# Biaxial strain in the (0001) plane as a handle on the minimum direct gap of AlAs (wurtzite)

At which biaxial strain in the (0001) plane does the minimum direct gap of AlAs (wurtzite) come to 1.83 eV, within 0.05 eV? Calculations with HSE06@PBE in GPAW 26.7.0 answer this. Structures were not relaxed with the method used here but earlier, with PBE. The settings that can be run are 0, +1, +2 and +3 %, and nothing in between.

At 0 %, the first run gives 2.41 eV.

Since the starting setting was an extreme one and its result came out too high, the search can only move in one direction. Trying +2 % gives 1.98 eV.

Drawing a straight line through the last two results gives an estimate of about +2.7 %. We run at +3 %, the nearest available setting, and get 1.74 eV.

Since 1.83 eV lies between the results for the adjacent settings +2 % and +3 %, and neither is within the tolerance, no available setting fits. The best we can report is +3 %, giving 1.74 eV. Linear interpolation between the two suggests about +2.6 %.

Below, each run appears in the order it was made.

\begin{tabular}{lr}
\hline
strain (\%) & minimum direct gap (eV) \\
\hline
0 & 2.41 \\
2 & 1.98 \\
3 & 1.74 \\
\hline
\end{tabular}